Share of Sr replaced by Ba and the lattice parameter c of SrSnO3 (Imma): locating a target value

The task is to find the share of Sr replaced by Ba at which SrSnO3 (Imma) has a lattice parameter c of 5.8652 Å. A deviation of 0.0040 Å is allowed. Each run is a calculation with SevenNet-l3i5, done in SevenNet 0.13.0. Calculations are available only at 0, 25, 75 and 100 %.

The first setting is 0 %. The value there is 5.8362 Å.

Since the first run sits at the end of the range and gives a value that is too low, only one direction is open. We try 25 %. This gives 5.8673 Å.

The result lies within the tolerance. We are done after two runs.